### The maximum zone-centre phonon frequency without LO shift of crystals that contain gallium: looking for a target value

Which of 11 crystals that contain gallium has a maximum zone-centre phonon frequency without LO shift of 197 cm⁻¹, within 20 cm⁻¹? To find out, the maximum zone-centre phonon frequency without LO shift was calculated for one candidate after another with SevenNet-0 in SevenNet. For each candidate, the known mean atomic mass is shown in the table below.

```
candidate,mean atomic mass (u)
GaIn2N3 (Imm2),56.90
Al2Ga3BN6 (Cm),29.83
GaSb (wurtzite),95.74
Sc2GaBiO6 (Cm),46.46
Sc7GaN8 (Pmm2),31.03
LuGaO3 (C2/m),58.54
La2Ga2SbAsP2 (Pmm2),84.49
RbGaCuN2 (P-4m2),49.35
Ga2In3As3N2 (R3m),73.67
Ga3InSbAs3 (Amm2),83.81
GaN (wurtzite),41.87
```

Among crystals that contain gallium, previous results show that the maximum zone-centre phonon frequency without LO shift is mostly lower where the mean atomic mass is higher, so the choice was guided by the mean atomic mass.

The first candidate is Al2Ga3BN6, and its maximum zone-centre phonon frequency without LO shift comes out as 822 cm⁻¹.

As this is too high, a crystal with a higher mean atomic mass was needed, and La2Ga2SbAsP2, at 84.49 u, gives 291 cm⁻¹.

The last two results give a linear estimate of about 94.17 u for the mean atomic mass. Among those left, GaSb comes nearest at 95.74 u, and its result is 183 cm⁻¹.

This is close enough to 197 cm⁻¹ to meet the tolerance, so this crystal is the one that was wanted.